Calculations with PBE in Quantum ESPRESSO 7.5 serve to locate the share of Cl replaced by Br at which LiCl (rock salt) reaches a Young's modulus of 44.10 GPa, within 0.50 GPa. Runs are possible at 0, 25, 50, 75 and 100 % only, so the answer has to be one of these settings.

Starting at 0 %, the calculation gives 50.65 GPa.

With the first setting already at the limit of the range and its result too high, every remaining candidate lies on one side. Next in line is 50 %, with a result of 44.25 GPa.

This is within the tolerance, and the search ends after two runs.